The goal is an electron affinity of 2.087 eV for SiC (wurtzite), within 0.020 eV. We vary the thickness of a hydrogen-capped film with (11-20) faces and calculate with PBE in GPAW 26.7.0. Calculations are available only at 4.6, 6.2, 7.7 and 9.3 Å.

At 4.6 Å, the result is 1.798 eV. The search began at an end of the available settings. That result falls short of the target. The next candidate is 6.2 Å, on the only side left. It yields 1.861 eV.

The change was in the right direction but too small. We go further, to 7.7 Å, and obtain 2.076 eV. The tolerance is met, and the search ends here.

All runs described above are listed below in order.

| thickness (Å) | electron affinity (eV) |
|---|---|
| 4.6 | 1.798 |
| 6.2 | 1.861 |
| 7.7 | 2.076 |